The task is to find, among 11 crystals with the Heusler structure, a crystal whose Debye temperature is 342 K within 10 K. The calculations use PET-OMAD-S in UPET. They are done one candidate at a time.

The candidates and their known mean atomic mass:

| candidate | mean atomic mass (u) |
|---|---|
| VAlFe2 | 47.4 |
| ScInNi2 | 69.3 |
| LuNi2Sn | 102.8 |
| NbAlRu2 | 80.5 |
| VGaFe2 | 58.1 |
| TiTaRu2 | 107.7 |
| HfAlPd2 | 104.6 |
| VInFe2 | 69.4 |
| MgScAu2 | 115.8 |
| Y2ZnCu | 76.7 |
| TaCuRu2 | 111.7 |

We know something from earlier results. In crystals with the Heusler structure, the Debye temperature is mostly lower when the mean atomic mass is higher. The search uses this.

First candidate: MgScAu2, with a Debye temperature of 242 K. Too low. The next choice is LuNi2Sn, whose mean atomic mass is lower, at 102.8 u. Its result is 267 K. Drawing a straight line through the last two results gives about 63.8 u for the mean atomic mass. Of those left, ScInNi2 (69.3 u) is nearest: 347 K. This crystal is the one sought. The search took three runs.